# Screening crystals of space group R3 for a target minimum direct gap

PBE calculations in GPAW, one candidate at a time, seek a minimum direct gap of 2.035 eV (within 0.100 eV) among 13 crystals of space group R3. Before these calculations, each structure was relaxed with LDA.

Known mean atomic mass of the candidates:

| candidate | mean atomic mass (u) |
|---|---|
| Al2GaInO6 | 33.45 |
| Li7TaO6 | 23.25 |
| Li2NbBiO6 | 41.18 |
| Ga3InO6 | 42.00 |
| Mg2TiGeO6 | 26.51 |
| Mg2HfGeO6 | 39.57 |
| Zr3Si3N8 | 33.57 |
| Fe3RuC4 | 39.58 |
| Si3Ge3N8 | 29.59 |
| Sc2TiZnO6 | 29.92 |
| Sc2TiGeO6 | 30.64 |
| Zn2GeSnO6 | 41.81 |
| Al2GaInS6 | 43.09 |

Among crystals of space group R3, those with a higher mean atomic mass have mostly had a smaller minimum direct gap in earlier results, and the choice of candidates follows this. The first candidate is Zr3Si3N8, with a minimum direct gap of 2.525 eV. Since the value is too high, the search moves to a higher mean atomic mass: Mg2HfGeO6 (39.57 u), giving 4.361 eV. Contrary to the rule of thumb, the value for Mg2HfGeO6 departs from the target. Other factors than mean atomic mass matter, and the search goes on. Since the value is too high, the search moves to a higher mean atomic mass: Al2GaInS6 (43.09 u), giving 2.000 eV. This crystal meets the target 2.035 eV within the tolerance and ends the search after three runs.